Looking through crystals that contain caesium for a crystal of the right maximum atomic spin moment

The question is which of 9 crystals that contain caesium has a maximum atomic spin moment of 0.4 μB, within 0.1 μB. The maximum atomic spin moment is calculated for one candidate at a time with PBE in GPAW 26.7.0. Here is the volume per atom for each candidate, taken from earlier calculations:

| candidate | volume per atom (Å³) |
|---|---|
| CsMn2P2 (I4/mmm) | 21.6 |
| Cs2MnS2 (Ibam) | 34.1 |
| CsMo2O6 (Fd-3m) | 15.6 |
| Cs4MnCoS4 (I222) | 33.3 |
| Cs2CuF4 (I4/mmm) | 20.0 |
| CsKMnH6 (F-43m) | 18.2 |
| CsMnI3 (P6_3/mmc) | 42.3 |
| CsRbVF6 (F-43m) | 20.2 |
| Cs2CuF6 (Fm-3m) | 21.1 |

Among crystals that contain caesium, the earlier results show a trend: a larger volume per atom mostly comes with a larger maximum atomic spin moment. This tells us where to look.

1. The first candidate is CsKMnH6, with a maximum atomic spin moment of 3.0 μB.
2. This is too high. Going to a smaller volume per atom leads to CsMo2O6, at 15.6 Å³, which gives 0.4 μB.

This crystal matches the target within tolerance, which ends the search.